The question is at which strain along [0001] under uniaxial stress the volume per atom of Ti2Ta3Nb3C4 (P3m1) reaches 13.794 Å³, within 0.007 Å³. This can be answered with calculations using PET-OMat-S in UPET. The set of settings is fixed at -1.5, -1, -0.5 and 0 %, and runs outside that set are not possible.

Starting at 0 %, the calculation gives 13.893 Å³. So far the result is too high, and because stretching a crystal usually gives it more volume, the search moves to -0.5 %. That run gives 13.854 Å³. Fitting a straight line to the last two runs gives roughly -1.27 %. Taking the nearest available setting, -1.5 %, the result is 13.780 Å³. The target lies between the results at -1.5 % and -0.5 %, so the next run is at -1 %, between the two. It gives 13.816 Å³. No setting hits the target. The target of 13.794 Å³ lies between the results for -1.5 % and -1 %, which are neighbouring settings, but neither result is within tolerance. The closest is -1.5 %, with 13.780 Å³. A straight line between the two results reaches the target at about -1.31 %.